At which biaxial strain in the (111) plane does the volume per atom of LuNiSb (half-Heusler) come to 20.38 Å³, within 0.05 Å³? This is answered with calculations using MACE-MPA-0 in MACE. At settings other than 0, +1.2, +2.4 and +3.6 %, no runs could be done.

The first run, at +3.6 %, gives 21.34 Å³.

Up to this point the value was too high. It is known that stretching a crystal usually gives it more volume, so the search moved to +1.2 % and obtained 20.71 Å³.

The last two runs give a linear estimate of about -0.1 %. The nearest setting to this is 0 %, where the result is 20.41 Å³.

This meets the target within the tolerance, which ended the search.

The table below lists all runs described above, in the order in which they were made.

```
strain (%)  volume per atom (Å³)
3.6                        21.34
1.2                        20.71
0                          20.41
```